# Searching crystals that contain sulfur for a target band gap

Among 12 crystals that contain sulfur, I wanted one with a band gap of 1.028 eV, to within 0.050 eV. The band gap was calculated with HSE06 in PySCF for one candidate at a time. All structures come from an earlier relaxation with r2SCAN.

For each candidate the mean atomic mass is already known and given here.

| candidate | mean atomic mass (u) |
|---|---|
| InAgS2 (P-4m2) | 71.70 |
| InCdAsS (R3m) | 83.55 |
| ZnHg2S3 (P3m1) | 93.79 |
| Pb4SeS3 (Pmmm) | 125.49 |
| VCu3S4 (P-43m) | 46.23 |
| ZnCu2GeS4 (I-42m) | 49.17 |
| Cd2Hg2SeS3 (P3m1) | 100.14 |
| VCu3SeS3 (R3m) | 52.09 |
| BaTiS3 (P3m1) | 56.28 |
| Cd4TeSeS2 (Cm) | 90.04 |
| HgPb2S3 (Immm) | 118.53 |
| Ag3SBr (R32) | 87.11 |

I chose the next candidate using a trend from earlier results for crystals that contain sulfur: where the mean atomic mass is higher, the band gap is mostly smaller.

I began with VCu3S4 and got 2.135 eV.

Too high. I moved to Cd2Hg2SeS3, whose mean atomic mass is higher at 100.14 u, and got 0.644 eV.

By a straight line through the two latest results, the target lies near a mean atomic mass of 86.26 u. So next is Ag3SBr, at 87.11 u: 1.139 eV.

Linear estimate: mean atomic mass of about 90.03 u. Nearest candidate left: Cd4TeSeS2 (90.04 u), result 1.062 eV.

That is close enough to 1.028 eV, so the search ends with this crystal.